I looked for a crystal among 11 crystals that contain nitrogen whose density is 5.589 g/cm³ to within 0.300 g/cm³, computing one at a time with PBEsol in GPAW 26.7.0. Known mean atomic mass of each candidate:

```
candidate	structure	mean atomic mass (u)
TiNbCN	P-6m2	42
HfTaCrN3	Imm2	76
ZnSnN2	Pna2_1	53
Ga2AsN	P-4m2	57
RuWCN	P3m1	78
YMo4N5	P4/mmm	54
Hf5SiN8	I-4	74
Zr3Sn3N8	R-3m	53
NbRuN	P3m1	69
LaTiNO2	I2_12_12_1	47
Nb6C5N	P-31m	53
```

For crystals that contain nitrogen, previous calculations show mean atomic mass and density mostly rising together: a higher mean atomic mass, a higher density. The choice follows from that.

The first candidate is ZnSnN2, with a density of 6.604 g/cm³. Above the target. A lower mean atomic mass is tried with LaTiNO2 (47 u), which gives 6.383 g/cm³. Since the value is too high, the next candidate is TiNbCN, whose mean atomic mass is lower (42 u). Result: 5.787 g/cm³. That is the one, so no further candidates need to be checked.